For Al4As3N (Amm2), we look for the pressure that gives a lattice parameter a of 3.7040 Å within 0.0060 Å. The lattice parameter a is calculated with PET-MAD-S 1.6, using UPET. For this question, the set of allowed settings is fixed: 0, 2, 4, 6 and 8 GPa.

The first run, at 2 GPa, gives 3.7517 Å. At this point the result is too high. It is known that pressure usually shortens the lattice parameters. Applying this, the next setting is 4 GPa, and the run gives 3.7197 Å. The target is not yet reached, but the direction is correct. The next setting is 6 GPa, which gives 3.6906 Å. The search ends without a match. The target of 3.7040 Å lies between the results for the neighbouring settings 4 GPa and 6 GPa, but neither result is within the tolerance. The closer of the two is 6 GPa, with 3.6906 Å. A straight line between the two results reaches the target at about 5.1 GPa.